Among 9 crystals of space group F222, we seek one with a shear modulus of 20.58 GPa within 1.00 GPa. The calculations use PET-OMat-S as implemented in UPET, one candidate at a time. Earlier calculations give the formation energy of each candidate, as listed below.

| candidate | formation energy (eV/atom) |
|---|---|
| HfNbSi4 | -0.5030 |
| Mg2ZnCd2Ni | -0.1188 |
| VMoSi2Ge2 | -0.2594 |
| TiWSi4 | -0.4497 |
| HfSiGe | -0.4429 |
| ZrNbSi4 | -0.5347 |
| TiNbSi4 | -0.5537 |
| NbMoSi2Ge2 | -0.3196 |
| ZrTaSi4 | -0.4932 |

Previous results on crystals of space group F222 indicate that the shear modulus is mostly lower where the formation energy is higher. The search relies on this trend.

NbMoSi2Ge2 is calculated first. The result is 105.46 GPa. Since the value is above the target, we try Mg2ZnCd2Ni, with a higher formation energy of -0.1188 eV/atom. This gives 20.91 GPa. With this result inside the tolerance, the search identifies this crystal and stops.